### Tuning the volume per atom of MgAl3B8 (Pmmm) by biaxial strain in the (001) plane

At which biaxial strain in the (001) plane does the volume per atom of MgAl3B8 (Pmmm) reach 8.805 Å³, within 0.030 Å³? Calculations with PBEsol in VASP answer this. The data set covers 0, +1.2, +2.4 and +3.6 % and no other settings.

The first run, at 0 %, gives 8.597 Å³.

The current value is too low. The next setting is +1.2 %, because stretching a crystal usually gives it more volume. The result is 8.796 Å³. That is within the tolerance. In total the search took two runs.